At what biaxial strain in the (0001) plane does the in-plane stress of W2MoN3 (R3) come to 1.8 GPa within 0.4 GPa? I determined this with PET-MAD-S 1.6 calculations in UPET. The available runs cover -1.6, -0.8, +0.8 and +1.6 % and nothing in between.

Starting at −0.8 %, I obtain −1.3 GPa. At this point the value was too low, and it is known that more stretching needs more tensile stress. Following that, I tried +0.8 %, which gave 1.9 GPa. That is close enough, so no further runs were needed.